Here the aim is to find, among 10 films that contain cadmium, one with a band gap of 3.03 eV, within 0.09 eV. The calculations use PBEsol in VASP 6.6.1 and cover one candidate at a time.

The table below lists the mean nearest-neighbour distance of each candidate. These values come from earlier calculations.

<table>
<tr><th>candidate</th><th>crystal structure</th><th>film</th><th>mean nearest-neighbour distance (Å)</th></tr>
<tr><td>MgZn2CdS4(010)</td><td>Cm</td><td>3.9 Å</td><td>2.287</td></tr>
<tr><td>Cd2Pb3Se5(010)</td><td>C2/m</td><td>6.0 Å</td><td>2.756</td></tr>
<tr><td>Mg3Cd(111)</td><td>–</td><td>13 Å, Cd at the surface</td><td>3.103</td></tr>
<tr><td>Al2CdSnSb4(010)</td><td>Cm</td><td>9.0 Å</td><td>2.696</td></tr>
<tr><td>Cd2PI(11-20)</td><td>R3m</td><td>4.3 Å</td><td>2.539</td></tr>
<tr><td>CdPbSeS(11-20)</td><td>R3m</td><td>8.1 Å</td><td>2.602</td></tr>
<tr><td>In2Cd(001)</td><td>–</td><td>8 Å, In at the surface</td><td>3.189</td></tr>
<tr><td>Zn2CdHg3Te6(010)</td><td>Cm</td><td>6.7 Å</td><td>2.660</td></tr>
<tr><td>In4CdP4Se(11-20)</td><td>R3m</td><td>6.3 Å</td><td>2.522</td></tr>
<tr><td>Cd2Pb3Te4Se(11-20)</td><td>R-3m</td><td>4.4 Å</td><td>2.824</td></tr>
</table>

Earlier work on films that contain cadmium gives a rule. A larger mean nearest-neighbour distance mostly means a smaller band gap. The search follows this rule. The first calculation is for CdPbSeS(11-20). Its band gap is 1.22 eV. This lies below the target. A crystal with a smaller mean nearest-neighbour distance is tried next: MgZn2CdS4(010), at 2.287 Å. The result is 2.98 eV. So this crystal meets the target of 3.03 eV. The search stops.